# Finding a wanted minimum optical phonon frequency among crystals of four elements

The aim is to find, among 8 crystals of four elements, a crystal whose minimum optical phonon frequency is 35.3 cm⁻¹ within 3.0 cm⁻¹. We use PET-OMat-S in UPET and calculate one candidate at a time. The bulk modulus of each candidate is known from previous calculations and is given in the table.

```
candidate           bulk modulus (GPa)
In5Ni2Ag2Bi (P3m1)                60.8
HfCo2NiSi4 (Pm)                  158.3
LiFePO4 (R-3)                     76.7
Ni3MoSi2Ge2 (Pm)                 153.3
Pd5IrSi2Ge (Amm2)                167.9
Mg2Cd4Se3S3 (P3m1)                48.8
Cd3HgTe3S (P3m1)                  36.9
NaScZn4As4 (P2/m)                 58.6
```

Earlier results for crystals of four elements show that those with a higher bulk modulus mostly have a higher minimum optical phonon frequency. This guides the choice of candidates.

1. The first candidate is Mg2Cd4Se3S3, and its minimum optical phonon frequency comes out as 24.5 cm⁻¹.
2. This is too low, so we go to a crystal with a higher bulk modulus: In5Ni2Ag2Bi, whose bulk modulus is 60.8 GPa. It gives 35.0 cm⁻¹.

This crystal meets the target of 35.3 cm⁻¹, so the search stops after two runs.